At what biaxial strain in the (001) plane does the band gap of VCoSi (half-Heusler) reach 1.484 eV, to within 0.010 eV? We answer this with HSEsol calculations in the unnamed code. The geometries used here come from an earlier relaxation with r2SCAN. Calculations are available only at 0, +1, +2 and +3 %, so the answer has to be one of these settings.

A first calculation at +2 % yields 1.322 eV. The value is below the target. With only one point we cannot tell the direction, so we try +3 % as well, which gives 1.250 eV. A linear estimate based on the last two results gives about -0.2 %. The closest setting available is 0 %, and there the result is 1.479 eV. We stop here, since 1.479 eV at 0 % lies within the tolerance. This took three runs.